## AlN (rock salt): finding the thickness of a film with (001) faces that gives a chosen band gap

At what thickness of a film with (001) faces does the band gap of AlN (rock salt) reach 3.443 eV, within 0.020 eV? Calculations with PBE in FLEUR answer this question. The structures used here come from an earlier relaxation with r2SCAN. Only the settings 4, 6.1, 8.1 and 10.1 Å can be computed.

Starting at 6.1 Å, we obtain 3.333 eV. The result lies below the target. A single run cannot reveal the trend, so the next run is at 10.1 Å. The value there is 3.498 eV. Since the target falls between the values at 6.1 Å and 10.1 Å, we try 8.1 Å. The result is 3.449 eV. The result falls within the tolerance around the target. The search is complete after three runs.

The complete sequence of runs is given in the table that follows. Each row corresponds to one run, in chronological order.

| thickness (Å) | band gap (eV) |
|---|---|
| 6.1 | 3.333 |
| 10.1 | 3.498 |
| 8.1 | 3.449 |